Which of 10 crystals of space group P6_3/mmc has a transverse speed of sound of 4.89 km/s, within 0.10 km/s? Candidates were calculated one after another with PET-OMat-S in UPET 0.3.1. Values of the volume per atom from earlier calculations are available for all candidates and are collected in the table below.

```
candidate  volume per atom (Å³)
La2Ir2I                  29.505
Zr2NbC                   17.388
CrMoN2                    9.063
CrNiGe                   12.774
Mg2PtSn                  19.906
VWN2                      9.428
MgCuP                    15.649
ScTl3C3                  17.432
FeRu3                    12.926
Ti2GaFe3                 13.227
```

The choice of the next candidate was based on earlier results for crystals of space group P6_3/mmc, in which a larger volume per atom mostly accompanies a lower transverse speed of sound. The first candidate, FeRu3, gives a transverse speed of sound of 3.73 km/s. Next, CrMoN2 was chosen for its smaller volume per atom of 9.063 Å³, since the previous value was too low. It yields 4.85 km/s. No other candidates were needed, because this crystal meets the target of 4.89 km/s within the tolerance.